For GaCuSe2 (I-42d), the thickness of a film with (110) faces is to be found at which the mean nearest-neighbour distance equals 2.359 Å within 0.002 Å. Runs are made with PBE+U in the unnamed plane-wave code. Calculations are available only at the settings 4, 6, 8 and 10 Å.

At 10 Å, a value of 2.408 Å is obtained.
The first run was made at an extreme of the available settings, and the value obtained was too high. Only the settings on one side therefore remain, and 8 Å is taken next. It gives 2.395 Å.
The change was in the right direction but too small. A run further on, at 4 Å, gives 2.359 Å.
The tolerance is met, and no further runs are needed. In all, three runs were made.

All runs are summarised in the following table, in chronological order.

```
thickness (Å),mean nearest-neighbour distance (Å)
10,2.408
8,2.395
4,2.359
```